# Adjustment of share of Se replaced by Te to a target lattice parameter a in AlCuSeS (P-4)

For AlCuSeS (P-4), the share of Se replaced by Te is sought at which the lattice parameter a equals 5.4650 Å within a tolerance of 0.0100 Å. The calculations use PBEsol in VASP. At settings other than 0, 25, 50, 75 and 100 %, no runs could be done.

The calculation at 0 % serves as a starting point and gives 5.4064 Å. The value from the first run is too low, and that run used the extreme setting. Accordingly, the search continues on the one remaining side with 25 %, which gives 5.4653 Å. Since this value satisfies the tolerance, the search terminates after two runs. By interpolation between the runs, the setting that gives exactly 5.4650 Å is about 24.9 %.